Biaxial strain in the (001) plane needed for a chosen in-plane stress in Mo5SiB2 (I4/mcm)

The in-plane stress of Mo5SiB2 (I4/mcm) should come to -9.847 GPa, give or take 1.000 GPa. We vary the biaxial strain in the (001) plane and compute the in-plane stress with MACE-MPA-0 in MACE 0.3.16. The search is limited to -2.4, -1.2, +1.2 and +2.4 %. Runs at other settings are not possible.

First run: +1.2 %, giving 5.677 GPa.

Because more stretching needs more tensile stress, a result that is too high calls for a move toward -2.4 %. That run gives -13.889 GPa.

A straight line through the last two points gives about -1.7 %. The nearest available setting is -1.2 %. It yields -6.618 GPa.

Between -2.4 % and -1.2 % there is no further setting to try. Their results enclose the target of -9.847 GPa, yet neither meets the tolerance. The best is -1.2 %, at -6.618 GPa. A linear estimate puts the target at about -1.7 %.